# Finding a target density among crystals of space group Cmmm

This section records a search among 12 crystals of space group Cmmm for one with a density of 4.0 g/cm³, within 0.4 g/cm³. Each candidate was calculated in turn with PBE in CP2K 2026.2.

I already had the mean atomic mass for each candidate, as given below.

```
candidate   mean atomic mass (u)
ReW                          185
Al4NiCu2Ru                    49
TaAl8CuRh2                    56
W2MoS9                        63
Y3NbO7                        43
CuBiF4                        58
Sc2AlGa                       47
ZrTiO4                        34
Na3BiO4                       43
MgAu3                        154
TiIrO4                        51
TaV                          116
```

I relied on a trend seen in earlier results for crystals of space group Cmmm: where the mean atomic mass is higher, the density is mostly higher as well.

For the first candidate, TaAl8CuRh2, the density is 5.1 g/cm³. The result lies above the target, so the next candidate was Sc2AlGa, with a lower mean atomic mass of 47 u. Its result is 4.0 g/cm³. So this is the crystal that the search was meant to find, reached after two runs.